From a set of 12 crystals that contain tellurium, a crystal with a minimum direct gap of 2.163 eV, within 0.060 eV, is to be found by successive mBJ calculations with VASP. The geometries used here were obtained from an earlier relaxation with PBEsol. The candidates are listed below together with their known mean atomic masses.

```
candidate    structure  mean atomic mass (u)
MgCd4Te3Se2      I-4m2                   101
Pb2TeSe           P3m1                   155
KLiTe           P4/nmm                    58
Al2HgTe4           I-4                   109
Sn2Pb2Te3Se       C2/m                   139
Zn2HgTe2Se        P3m1                   111
Cd3TeSeS          P3m1                    96
Cd4Te2SeS         P3m1                   102
AlGaIn2Te6          P1                   109
Ca4Te3Se         Pm-3m                    78
NaSbTeSe          P3m1                    88
Cd2TeSe           P3m1                   108
```

The choice of candidates is guided by earlier results for crystals that contain tellurium, in which those with a higher mean atomic mass mostly show a smaller minimum direct gap.

1. A value of 1.410 eV is obtained for Cd2TeSe, the first candidate.
2. The result lies below the target, and the next candidate is therefore Cd3TeSeS, whose mean atomic mass is lower at 96 u. A value of 1.195 eV is obtained.
3. The value obtained for Cd3TeSeS does not follow the expected trend, suggesting that factors other than mean atomic mass play a role. Further candidates are calculated. As the result is too low, Ca4Te3Se is calculated next, its mean atomic mass of 78 u being lower. It yields 2.153 eV.

This result is within the tolerance, so this crystal was identified as the one sought.